Locating a chosen volume per atom among crystals of space group Pmmm

Among 14 crystals of space group Pmmm, we seek one with a volume per atom of 6.48 Å³ within 1.00 Å³. The calculations use PBE as implemented in the unnamed plane-wave code, one candidate at a time.

For guidance, the known mean atomic mass of each candidate appears below.

```
candidate  mean atomic mass (u)
Si2O                       24.1
HfC5                       39.8
Si                         28.1
Hf2Al3B                    74.8
B                          10.8
SnCl                       77.1
Sb                        121.8
BN                         12.4
BAs                        42.9
Be                          9.0
SnTe                      123.2
Zr2F3                      47.9
SrSb2H                     83.0
TiHO                       21.6
```

Previous results on crystals of space group Pmmm indicate that the volume per atom is mostly larger where the mean atomic mass is higher. The search relies on this trend.

Our first candidate, SnTe, yields 31.35 Å³. The result is too high. We therefore pick a crystal with a lower mean atomic mass: Si, at 28.1 u. It gives 16.43 Å³. This exceeds the target. The next candidate has a lower mean atomic mass. We choose B, with 10.8 u, which yields 6.76 Å³. This crystal is therefore the one sought, and the search ends.